The question here is which of 11 crystals that contain phosphorus has an effective electron mass of 0.347 mₑ, within 0.009 mₑ. The effective electron mass is calculated with LAK in VASP 6.6.1, one candidate at a time. Here is the minimum direct gap of each candidate, as known from earlier calculations:

```
candidate  structure  minimum direct gap (eV)
TaPO5           C2/c                     4.28
BaZnPF        P4/nmm                     1.08
GaBPN           P3m1                     1.03
B2PN           P-4m2                     1.13
Al4As3P         Pmm2                     2.16
AlB2PN2         P3m1                     1.97
Al2InAsP2       P3m1                     1.86
Sr3P2O8         R-3m                     6.61
Al2In3P5       I-4m2                     2.05
Al6P5N          P31m                     2.54
GaBSbP          P3m1                     1.34
```

Earlier results for crystals that contain phosphorus show that those with a larger minimum direct gap mostly have a larger effective electron mass, so I used that to guide the choice.

The first calculation, for GaBSbP, gave 0.380 mₑ. Since the result is above the target, I moved to a smaller minimum direct gap and took GaBPN (1.03 eV), which gave 0.242 mₑ. The result lies below the target. The next candidate was B2PN, with a larger minimum direct gap of 1.13 eV, and it gave 0.345 mₑ. Since that is close enough to 0.347 mₑ, this crystal is the one the search was meant to find, and the search ends after three runs.